A worked example: biaxial strain in the (0001) plane and the mean nearest-neighbour distance of GaInSb2 (P3m1)

Here we search for one setting. What biaxial strain in the (0001) plane brings the mean nearest-neighbour distance of GaInSb2 (P3m1) to 2.727 Å? We accept any result within 0.002 Å. The runs use GPAW with PBE. We can only run the calculation at a fixed set of settings. These are -3, -2, -1 and 0 %.

Run one, at 0 %, gives 2.739 Å. We are too high at the moment. Recall that stretching a crystal usually moves its atoms apart. This points us to -1 %, which gives 2.728 Å. This is close enough. At -1 % we get 2.728 Å, which meets the target. We needed two runs.